This search looks for the biaxial strain in the (0001) plane that gives MoTeSe (P-6m2) a minimum direct gap of 0.682 eV ± 0.010 eV. The runs are made with PBE+rVV10L in VASP 6.6.1. The structures were not relaxed with the method used here. They were relaxed with PBE+D3(BJ) first. Results can be obtained at 0, +0.5, +1 and +1.5 % only.

A first calculation at +1.5 % yields 0.562 eV. The first run used a setting at one end of the range. Its value was too low. Only settings on one side remain. The next run uses +0.5 %. It gives 0.661 eV. That moved toward the target but stopped short. A run further on, at 0 %, gives 0.714 eV. Neither 0 % nor +0.5 % gives a result within the tolerance. They are neighbours, and 0.682 eV lies between their results. The nearest is +0.5 %, with 0.661 eV. A straight line between the two reaches the target at about +0.30 %.